Searching films that contain oxygen for a given ionisation energy

The task is to find, among 9 films that contain oxygen, one whose ionisation energy is 4.332 eV within 0.100 eV. The ionisation energy comes from LDA calculations in CP2K 2026.2, run for one candidate at a time. Before these calculations, the structures had been relaxed with HSE06. The band gap of each candidate is already known from earlier calculations:

| candidate | crystal structure | film | band gap (eV) |
|---|---|---|---|
| ScVO4(001) | I4_1/a | 7.9 Å | 2.5 |
| MgVO3(010) | Cmcm | 5.1 Å | 0.5 |
| Bi2SO2(100) | Pnnm | 7.6 Å | 1.5 |
| MgNiO3(0001) | R-3 | 9.0 Å | 1.2 |
| Pb3O4(100) | Pbam | 10.2 Å | 1.4 |
| InBiO3(11-20) | R3c | 11.7 Å | 2.4 |
| LaBiO4(001) | C2/c | 8.3 Å | 0.8 |
| SnPb3O6(11-20) | R-3 | 11.9 Å | 0.9 |
| Mg2ZnCdO4(11-20) | P3m1 | 5.0 Å | 1.5 |

Among films that contain oxygen, a larger band gap has mostly gone with a higher ionisation energy in earlier results, so the next candidate is chosen accordingly.

For LaBiO4(001), the first candidate, the result is 6.023 eV.

To bring the value down, the next candidate has a smaller band gap: MgVO3(010) (0.5 eV). The result is 4.343 eV.

This is close enough to 4.332 eV, and the search ends here after two runs.